Using GPAW with GLLB-SC, a series of runs for AlBN2 (P-6m2) was made to locate the pressure that gives a minimum direct gap of 4.79 eV to within 0.04 eV. For every crystal, the structure entering these calculations had first been relaxed with PBE+D3(BJ). At 0, 2, 4 and 8 GPa, and at no other setting, runs could be performed.

The first run, at 8 GPa, gives 4.48 eV. At the outermost setting the value already fell short of the target, which leaves settings on one side only. Of these, 4 GPa is run next, with a result of 4.77 eV. This lies within the tolerance, so the search ends here.